This page records a search for the biaxial strain in the (001) plane that gives AlFe2B2 (Cmmm) a volume per atom of 9.23 Å³, within 0.01 Å³. All runs were made with CHGNet 0.3.0 in the chgnet package. Runs may be carried out at 0, +0.8, +1.6 and +2.4 %, and at no other settings.

The search is started at 0 %, where 9.12 Å³ results. Because stretching a crystal usually gives it more volume, a value that is too low indicates on which side the next setting should lie. The setting +1.6 % was taken and yielded 9.26 Å³.

With the target between the values at 0 % and +1.6 %, +0.8 % is chosen. This yields 9.19 Å³. The target of 9.23 Å³ could not be met within the tolerance. It lies between the results for +0.8 % and +1.6 %, two neighbouring settings, of which +1.6 % comes closer with 9.26 Å³. Interpolating linearly between the two results, 9.23 Å³ is reached at about +1.26 %.